The pressure required for the density of Sr2TiBr2N2 (I4/mmm) to reach 5.35 g/cm³, within a tolerance of 0.06 g/cm³, is located by a series of SevenNet-l3i5+D3(BJ) runs in SevenNet. Only the settings 0, 5, 10, 15 and 20 GPa were accessible to the calculations.

The search is started at 0 GPa, where 4.97 g/cm³ is obtained.

Because pressure raises the density and the current value was too low, 10 GPa was chosen for the next run, giving 5.65 g/cm³.

Linear estimation based on the last two runs gives a setting of about 5.6 GPa. The run at 5 GPa, the closest available, results in 5.38 g/cm³.

This result is within the tolerance, so the search was concluded.